The task is to find the biaxial strain in the (001) plane at which the volume per atom of ScNbPb2O6 (Amm2) reaches 13.52 Å³, within 0.02 Å³. Each run is a PET-OMAD-S calculation in UPET 0.3.1. Only the settings -1.5, -1, -0.5 and 0 % are supported for runs.

The first run, at 0 %, gives 13.71 Å³. The current value is too high. Since stretching a crystal usually gives it more volume, the next run uses -0.5 %, which gives 13.63 Å³. The last two runs define a straight line that meets the target at about -1.19 %. The nearest possible setting, -1 %, yields 13.55 Å³. The last step went the right way but not far enough. The next run goes further, to -1.5 %, and gives 13.47 Å³. Between -1.5 % and -1 % the result passes the target of 13.52 Å³, but both values stay outside the tolerance and no further setting is available. The best result is 13.55 Å³, at -1 %. A straight line through the two results reaches the target at about -1.19 %.